Crystals that contain aluminium selected by their longitudinal speed of sound

Among 8 crystals that contain aluminium, we search for one whose longitudinal speed of sound equals 6.6 km/s to within 0.1 km/s. Each candidate is calculated in turn with MACE-MPA-0 in MACE 0.3.16.

For every candidate, the mean atomic mass is known in advance and is given in the following table.

```
candidate            mean atomic mass (u)
Ti2AlGa (Cmmm)                         48
LaScAlBiO6 (R3)                        52
SrAl2 (cubic Laves)                    47
AlIn2P3 (I-4m2)                        58
Al4GaInN6 (Cm)                         31
LuScAl2O6 (R3)                         37
AlGa2In3Sb6 (P31m)                    103
La2LuAlO6 (Pm)                         58
```

Earlier results for crystals that contain aluminium show that those with a higher mean atomic mass mostly have a lower longitudinal speed of sound. This trend guides the choice among the candidates. Starting with LuScAl2O6, we obtain a longitudinal speed of sound of 7.3 km/s. This is too high, so a crystal with a higher mean atomic mass is chosen next: Ti2AlGa, with a mean atomic mass of 48 u. It gives 6.6 km/s. Since this result falls within the tolerance, this is the crystal that was sought, found after two runs.